Problem: find the strain along [001] under uniaxial stress for which the density of TiN (rock salt) is 5.616 g/cm³, within 0.010 g/cm³. Method: calculations with PET-OMAD-S, carried out in UPET. Runs are possible at -3, -1.5, 0, +1.5 and +3 % and at no other setting.

A first run is made at 0 %, and it gives 5.536 g/cm³. It is known that stretching a crystal usually lowers its density. Since the value so far is too low, this points the search toward −3 %, and that setting gives 5.646 g/cm³.

A linear estimate based on the last two runs gives about −2.2 %. Running at the nearest setting, −1.5 %, yields 5.590 g/cm³. Between the neighbouring settings −3 % and −1.5 % the result passes the target of 5.616 g/cm³, but neither of them lands within the tolerance. Of the two, −1.5 % comes closest, giving 5.590 g/cm³. Drawing a straight line between the two results, the target would be reached at about −2.2 %.